A screen of crystals that contain magnesium for a given longitudinal speed of sound

The aim is to find, among 8 crystals that contain magnesium, one with a longitudinal speed of sound of 3.501 km/s (tolerance 0.200 km/s). Candidates are calculated one by one using PBEsol in the unnamed code.

Values of mean nearest-neighbour distance from earlier calculations are listed for every candidate below.

```
candidate    structure  mean nearest-neighbour distance (Å)
Mg4VO5            I4/m                                 2.10
MgGaInS4           R3m                                 2.43
MgNb2O6           C2/m                                 1.87
MgZnHgTe3         P3m1                                 2.71
La2MgHfO6           R3                                 2.12
MgIn3       Cu3Au type                                 3.23
MgCd2Hg3S6          Cm                                 2.50
Mg4Si3SnN8        P3m1                                 1.83
```

Earlier work on crystals that contain magnesium suggests that their mean nearest-neighbour distances and longitudinal speeds of sound mostly move in opposite directions, a larger mean nearest-neighbour distance going with a lower longitudinal speed of sound. That guided the selection here.

MgIn3 is calculated first and gives 3.008 km/s.

Too low. Moving to a smaller mean nearest-neighbour distance, the search takes MgZnHgTe3, at 2.71 Å, which returns 3.248 km/s.

On a linear estimate the target corresponds to a mean nearest-neighbour distance of about 2.16 Å. Among those left, La2MgHfO6 lies closest with 2.12 Å. Its result is 5.080 km/s.

Taking the last two results as points on a straight line places the target at a mean nearest-neighbour distance near 2.63 Å. With 2.50 Å, MgCd2Hg3S6 is the nearest remaining candidate. It gives 3.743 km/s.

The search was closed at this point. Its rule, together with the values found so far, narrows the mean nearest-neighbour distance of the crystal sought to between 2.50 Å and 2.71 Å. None of the candidates still untried lies within that range, and the closest result remains MgCd2Hg3S6's, at 3.743 km/s.